Looking through crystals that contain germanium for a given minimum direct gap

Which of 12 crystals that contain germanium has a minimum direct gap of 2.494 eV, within 0.200 eV? To find out, the minimum direct gap is calculated with LDA in GPAW for one candidate at a time.

The following table gives the mean nearest-neighbour distance for each candidate. All values come from earlier calculations.

```
candidate    structure  mean nearest-neighbour distance (Å)
ZrGe2SnO6       P4/mmm                               2.1504
Si5Ge3           P-4m2                               2.3704
SiGe2SnO8         Imm2                               1.8380
SiGe3           P6_3mc                               2.3934
GeC        zinc blende                               1.9671
SiGeSnO6            P2                               1.6880
Si3Ge5            P3m1                               2.3864
Si7Ge            P-4m2                               2.3476
GeSnTe2            R3m                               2.9529
Si2GeO6             C2                               1.6384
Hf2SiGeO8          I-4                               1.7828
CaGeBH            P3m1                               1.7150
```

Earlier results for crystals that contain germanium show that those with a larger mean nearest-neighbour distance mostly have a smaller minimum direct gap. We use this to guide the choice among the candidates. Starting with GeC, we obtain a minimum direct gap of 3.675 eV. The result lies above the target, and we therefore turn to a crystal with a larger mean nearest-neighbour distance: Si7Ge, whose mean nearest-neighbour distance is 2.3476 Å. It gives 0.527 eV. If the value changed linearly with the mean nearest-neighbour distance, the target would lie at about 2.1098 Å. Of the candidates still open, ZrGe2SnO6 (2.1504 Å) is the closest, and it gives 1.684 eV. Here the search stops with no hit. The rule behind the search, applied to the results gathered so far, calls for a mean nearest-neighbour distance between 1.9671 Å and 2.1504 Å. No candidate left untried lies between these bounds. The best result obtained is still that of ZrGe2SnO6, which gave 1.684 eV.